Target: a surface energy of 0.482 J/m² for ThS2 (Pnma), with a tolerance of 0.030 J/m². The setting to vary is the thickness of a film with (001) faces, and the calculations use PET-MAD-S 1.6+D3(BJ) in UPET. Only the settings 4.3, 8.6, 12.8 and 17.1 Å are available, so the search is limited to these values.

The first run, at 12.8 Å, gives 1.081 J/m².

Too high so far. To learn which way to move, we add a run at 17.1 Å, which gives 1.091 J/m².

This moved away from the target. We switch to the other side and run at 8.6 Å, which gives 0.846 J/m².

Right direction, but still short. Going on to 4.3 Å gives 0.490 J/m².

The result matches the target within the tolerance, so we stop here.